Question: which of 11 crystals that contain arsenic has a minimum direct gap of 2.05 eV, within 0.07 eV? The minimum direct gap is calculated with AM05 in Elk 10.4.9, one candidate at a time. The crystal structures were relaxed beforehand with PBE. Already known for every candidate is its mean atomic mass:

```
candidate,structure,mean atomic mass (u)
GaAs,wurtzite,72.32
BAs,zinc blende,42.87
GaCuAsCl,I2_12_12_1,60.91
CaMgAsBr,Pmm2,54.80
Al2SbAs,R3m,62.66
Al4AsP3,P-4m2,34.47
Al2AsP,R3m,39.96
AlBSbAs,R3m,58.62
AlGa2As3,P3m1,65.20
AlGaSbAs,R3m,73.35
CaMgAsI,Pmm2,66.55
```

Earlier results for crystals that contain arsenic show that those with a higher mean atomic mass mostly have a smaller minimum direct gap. This guides the choice. The first candidate is Al2SbAs. Its minimum direct gap comes out as 0.40 eV. To raise the result, the next crystal has a lower mean atomic mass: Al2AsP, 39.96 u, giving 2.10 eV. With this result the target 2.05 eV is met, and this crystal is the answer.